Which of 13 crystals of four elements has a minimum direct gap of 3.20 eV, within 0.10 eV? I calculated the minimum direct gap with r2SCAN+D3(BJ) in the unnamed plane-wave code, one candidate at a time. Here is the mean nearest-neighbour distance of each candidate, as found in earlier calculations.

```
candidate    structure  mean nearest-neighbour distance (Å)
ZrHf3Se3S5          Cm                                2.573
ZrHfSe2S2         P3m1                                2.594
Al2GaAsP2         Imm2                                2.378
GaInTeSe           R3m                                2.632
Al3Ga2InAs6       P31m                                2.457
YScGaN3           P3m1                                2.240
BaInIO2           Cmcm                                2.447
ScAlIn2O6           Cm                                1.974
SeC2S2N2          Pnma                                1.462
GaIn2AsP2           Cc                                2.436
Ba2YSbO6         Fm-3m                                2.207
CuBC4N4          P-43m                                1.271
LaTi2AuO6       P4/mmm                                2.084
```

Earlier results for crystals of four elements show that those with a larger mean nearest-neighbour distance mostly have a smaller minimum direct gap, and I used this to guide my choice.

First up is BaInIO2, with a minimum direct gap of 2.93 eV. The result is below the target, so I picked Al2GaAsP2, whose mean nearest-neighbour distance is smaller at 2.378 Å. It gives 1.98 eV. The result for Al2GaAsP2 moved away from the target, against the rule of thumb, so the mean nearest-neighbour distance is not all that counts. I carried on with the search. Falling short of the target, I turned to a crystal with a smaller mean nearest-neighbour distance, ScAlIn2O6 at 1.974 Å. It gives 3.17 eV. This crystal fits the target of 3.20 eV, and I stopped there after three runs.